## Locating a target formation energy among crystals that contain titanium

Here the task is to find, among 17 crystals that contain titanium, a crystal with a formation energy of -0.8041 eV/atom, within 0.1000 eV/atom. The formation energy is calculated in SIESTA with PBEsol, candidate by candidate. The table below lists the mean nearest-neighbour distance of each candidate, taken from calculations made earlier.

| candidate | mean nearest-neighbour distance (Å) |
|---|---|
| Ti4CdP4S (I4/mmm) | 2.4101 |
| SrTiAl2O6 (P4/mmm) | 1.9651 |
| TiCdP2 (R3m) | 2.3758 |
| HfTiMo2Si4 (Pm) | 2.5116 |
| ZrTiTaAl5 (P4/mmm) | 2.8149 |
| HfTiH4 (P4/mmm) | 1.9456 |
| HfTiTa4Nb2C8 (P-1) | 2.2081 |
| TiNbN2 (P4/mmm) | 2.1519 |
| TiO2 (P2_1/c) | 1.9158 |
| TiAlAg2 (P4/mmm) | 2.7700 |
| TiPbS4 (Cmmm) | 2.4346 |
| Ti4AsC (I-4m2) | 2.1713 |
| ZrHfTiNi3Sn3 (Cm) | 2.5663 |
| TiZnBr6 (R-3) | 2.5206 |
| TiTa5C6 (P-3m1) | 2.2072 |
| Ti2SiN (P6_3/mmc) | 2.2172 |
| TiAl3WSn (Fdd2) | 2.6804 |

Earlier results for crystals that contain titanium show that those with a larger mean nearest-neighbour distance mostly have a higher formation energy. This relation guides the choice among the candidates.

1. First, HfTiMo2Si4 is calculated. Its formation energy comes out as -0.5508 eV/atom.
2. To bring the value down, a crystal with a smaller mean nearest-neighbour distance is needed. TiPbS4, with 2.4346 Å, gives -0.6486 eV/atom.
3. The last two results, joined by a straight line, point to a mean nearest-neighbour distance of about 2.3122 Å. The next candidate is TiCdP2, whose mean nearest-neighbour distance of 2.3758 Å comes closest, and it gives -0.1912 eV/atom.
4. Contrary to the rule of thumb, the result for TiCdP2 moved away from the target. The mean nearest-neighbour distance does not settle the matter, so further candidates follow. To bring the value down, a crystal with a smaller mean nearest-neighbour distance is needed. TiTa5C6, with 2.2072 Å, gives -0.7834 eV/atom.

With this result the search is complete after four runs, and this crystal is the one sought.